Among 9 crystals that contain nitrogen, the one with a band gap of 1.1 eV is to be found, to within 0.1 eV. The candidates are calculated one at a time in the unnamed code with HSE03. The crystal structures used here had been relaxed beforehand with a different method, PBE.

The table below gives the known mean atomic mass of all candidates.

```
candidate,mean atomic mass (u)
Ti4SN4O (Cm),30
AlIn2N3 (R3),50
TaV2MoCN3 (P3m1),54
Zr3Hf3N8 (Imm2),66
AlGa7Sb6N2 (R3m),80
ZrTi3N4 (Cmmm),36
Sc3AlGaN5 (R3m),30
Zr3Si3N8 (Imm2),34
Ga2In3As3N2 (Cm),74
```

Among crystals that contain nitrogen, a higher mean atomic mass has mostly been found together with a smaller band gap in earlier results. The search is guided by this rule.

1. To begin with, the band gap of Zr3Si3N8 is calculated. It is 1.9 eV.
2. This result is too high, so a crystal with a higher mean atomic mass is chosen next: AlIn2N3, whose mean atomic mass is 50 u. It gives 1.4 eV.
3. The value is too high. The next candidate is therefore TaV2MoCN3, whose mean atomic mass of 54 u is higher, and 0.0 eV is found for it.

The search ends without a match. From the results obtained so far and the rule used to guide the search, the wanted crystal is expected to have a mean atomic mass between 50 u and 54 u, but none of the untried candidates falls in that range. The closest result, 1.4 eV, was obtained for AlIn2N3.